Which of 11 crystals that contain tin has a density of 5.9 g/cm³, within 0.1 g/cm³? Candidates were calculated one after another with PET-MAD-S 1.6 in UPET 0.3.1.

The mean atomic mass of each candidate is already known and listed below.

```
candidate   structure  mean atomic mass (u)
CaSnN2           R-3m                 46.70
Si4Ge4SnC          Cm                 53.36
SiGeSn           Ima2                 73.14
Si3Sn9O16        C222                 50.31
Cu4SnAs10         R3m                 74.81
Rb2Sn2H5Br     P4/mmm                 49.33
Si5Ge8Sn3        Pmm2                 67.35
SnC              Pnnm                 65.36
LiCdSn       P6_3/mmc                 79.35
HgSn2Te2Se      P-3m1                128.70
Si3Sn            Pmma                 50.74
```

Earlier results for crystals that contain tin show that those with a higher mean atomic mass mostly have a higher density, and this trend guided the choice of candidates.

For Rb2Sn2H5Br, the first candidate, the calculated density is 3.8 g/cm³. Being too low, the value calls for a higher mean atomic mass. For LiCdSn, with 79.35 u, the result is 5.9 g/cm³. Since its value matches the target of 5.9 g/cm³ within the tolerance, this crystal is the one that was looked for.